## Search among crystals that contain silicon for a given band gap

Target: a band gap of 4.986 eV ± 0.200 eV. Candidates: 8 crystals that contain silicon. Method: RPBE, ABINIT, one candidate per run.

The mean nearest-neighbour distance of each candidate is known from earlier calculations and is listed below.

| candidate | structure | mean nearest-neighbour distance (Å) |
|---|---|---|
| Si3Sn | R3m | 2.44 |
| WSiGe | I4mm | 2.66 |
| TaSiGe | I4mm | 2.75 |
| Si2GeSn | R3m | 2.50 |
| MoSiGe | I4mm | 2.65 |
| TiPtSi | half-Heusler | 2.57 |
| SiO2 | rutile | 1.77 |
| SiO2 | P6_222 | 1.62 |

The choice is guided by earlier results for crystals that contain silicon: in most of them, a larger mean nearest-neighbour distance is accompanied by a smaller band gap. The search starts with WSiGe, which gives 0.000 eV. Below target. Next: SiO2 (P6_222), smaller mean nearest-neighbour distance (1.62 Å). Result: 5.785 eV. A straight line through the last two results puts the target at a mean nearest-neighbour distance of about 1.76 Å. Of the remaining candidates, SiO2 (rutile) (1.77 Å) comes nearest, and it gives 5.034 eV. The search stops at SiO2 (rutile), whose result of 5.034 eV meets the target. Total: three runs.